The question is at which strain along [0001] under uniaxial stress the mean nearest-neighbour distance of Si3Ge9Sn4 (P3m1) reaches 2.494 Å, within 0.002 Å, and PET-OMAD-S calculations in UPET are used to find it. Keep in mind that the available settings are limited to -1.5, 0, +1.5 and +3 %.

The search begins at 0 %, which gives 2.484 Å. The value so far is too low, and since stretching a crystal usually moves its atoms apart, the next setting to try is +3 %, which gives 2.506 Å. A linear estimate from the last two results points to roughly +1.4 %. Running at +1.5 %, the nearest setting to that, gives 2.494 Å. That is within the tolerance of the target, so the search stops here.